Among 14 crystals of space group P6/mmm, which one has a volume per atom of 14.23 Å³? The tolerance is 0.70 Å³. Candidates are calculated one after another with PET-OMAD-S in UPET. For every candidate, the mean atomic mass is known in advance. It is listed below.

```
candidate  mean atomic mass (u)
YNi4B                     55.75
AgPb2                    174.09
YCr6Ge6                   64.36
BaSi2                     64.50
WMoO6                     46.97
BaLaAl4                   64.03
ScB2                      22.19
RbK3Se2                   60.12
ReMoO6                    47.27
YSi2                      48.36
PtGe2                    113.45
NbB2                      38.18
AuC6                      38.43
SrGa2Au3                 136.33
```

For crystals of space group P6/mmm, earlier results link the mean atomic mass and the volume per atom. Where the mean atomic mass is higher, the volume per atom is mostly larger. This guides the selection.

The search begins with BaSi2, which gives a volume per atom of 24.41 Å³. This is too high. A crystal with a lower mean atomic mass is next: ScB2, with 22.19 u. It gives 9.83 Å³. The target is estimated at a mean atomic mass of about 34.96 u by a straight line through the last two points, and NbB2, with 38.18 u, is the closest remaining choice. It gives 9.11 Å³. For NbB2, the result went the wrong way. The mean atomic mass alone does not determine the outcome. Since the value falls short of the target, we choose a higher mean atomic mass: YCr6Ge6 (64.36 u), which gives 13.90 Å³. This crystal fulfils the target of 14.23 Å³. The search is complete.